Selecting among crystals that contain tantalum by their volume per atom

The question here is which of 14 crystals that contain tantalum has a volume per atom of 23.245 Å³ to within 0.500 Å³. We calculate the volume per atom candidate by candidate with WC, using SIESTA 5.4.2. We start from the mean atomic mass, known in advance for all candidates:

```json
[
  {"candidate": "TaAs (zinc blende)", "mean atomic mass (u)": 128},
  {"candidate": "TaNbGeSe (P1)", "mean atomic mass (u)": 106},
  {"candidate": "Ta4Nb2AsPC4 (Cm)", "mean atomic mass (u)": 89},
  {"candidate": "TaNb3 (Fm-3m)", "mean atomic mass (u)": 115},
  {"candidate": "TaVC2 (R-3m)", "mean atomic mass (u)": 64},
  {"candidate": "Ti3TaSi2Ge2 (Pmmm)", "mean atomic mass (u)": 66},
  {"candidate": "Li2TaNbO6 (C2)", "mean atomic mass (u)": 38},
  {"candidate": "TaNbSb4 (P2/c)", "mean atomic mass (u)": 127},
  {"candidate": "TaVO5 (I4mm)", "mean atomic mass (u)": 45},
  {"candidate": "Ba2LaTaO6 (C2/m)", "mean atomic mass (u)": 69},
  {"candidate": "TaFeGePbO6 (F-43m)", "mean atomic mass (u)": 61},
  {"candidate": "Ta2NbN3 (Ima2)", "mean atomic mass (u)": 83},
  {"candidate": "TiTaRhRu (P4mm)", "mean atomic mass (u)": 108},
  {"candidate": "TiTaC2 (R-3m)", "mean atomic mass (u)": 63}
]
```

Earlier results for crystals that contain tantalum show that those with a higher mean atomic mass mostly have a larger volume per atom, and we use this to guide the choice among them.

We begin with Ta4Nb2AsPC4, whose volume per atom comes out at 13.994 Å³.

To bring the result up, we pick a crystal with a higher mean atomic mass, namely TaAs (128 u), and obtain 23.592 Å³.

That result lies within the tolerance, which makes this crystal the one sought. The search took two runs in total.